AlGa3O6 (Cm): band gap as controlled by biaxial strain in the (010) plane

Using TPSS in VASP, the biaxial strain in the (010) plane was adjusted from run to run to bring the band gap of AlGa3O6 (Cm) to 2.673 eV, within 0.020 eV. Geometry relaxation was done separately with PBEsol, and the resulting structures were used as they stood. The available settings are limited to -1, 0, +1 and +2 %.

The search begins at 0 %, which yields 2.804 eV. As the result exceeds the target and one run cannot indicate the way to go, a further calculation is done at +2 %, with a result of 2.549 eV.

A straight line through the last two runs reaches the target at about +1.0 %. The nearest available setting is +1 %, which gives 2.680 eV. This is within the tolerance of the target, so the search ends here.